The pressure at which the change in volume per atom of Pd2Pt2Si3Ge (Pm) reaches -3.051 %, within 0.300 %, is determined from calculations with PET-OMat-S in UPET. Runs are possible at 5, 10, 15 and 20 GPa only, and no other settings were considered.

Starting at 10 GPa, the calculation yields -5.635 %. A second run is required because the first value lies below the target and a single point does not indicate the direction. At 20 GPa, -9.771 % is obtained. Assuming a linear dependence between the last two points, the target would be reached at about 3.8 GPa. At 5 GPa, the nearest setting available, -3.076 % is obtained. The result therefore agrees with the target of -3.051 % within the tolerance, so no further runs were made. In total, three runs were required.